The aim of this series is to determine at which biaxial strain in the (111) plane the maximum zone-centre phonon frequency without LO shift of Ge (diamond) reaches 276.8 cm⁻¹, within 0.7 cm⁻¹. Calculations with PET-OMat-S in UPET are used to answer this. Calculations can be carried out only at the following settings: -1.6, -0.8, 0, +0.8 and +1.6 %.

The initial run was made at −0.8 % and produced 282.0 cm⁻¹. The result lies above the target. Since one run alone does not indicate the direction of change, a further calculation was performed at +0.8 %. It gave 274.9 cm⁻¹. A linear estimate from the last two results places the target at about +0.37 %. The run was made at 0 %, the closest setting available, and yielded 277.1 cm⁻¹. The search is therefore complete, having required three runs in total.